# Which biaxial strain in the (001) plane yields the wanted volume per atom in Ag2Se (antifluorite)

The goal is the biaxial strain in the (001) plane at which Ag2Se (antifluorite) has a volume per atom of 21.49 Å³, to within 0.01 Å³. Each run uses PBEsol in SIESTA. Runs are possible only at -2.4, -1.2, 0, +1.2 and +2.4 %.

A first calculation at 0 % gives 21.46 Å³. Current value: too low. Because stretching a crystal usually gives it more volume, we move to +1.2 %. Result: 21.49 Å³. This is within the tolerance. The search ends.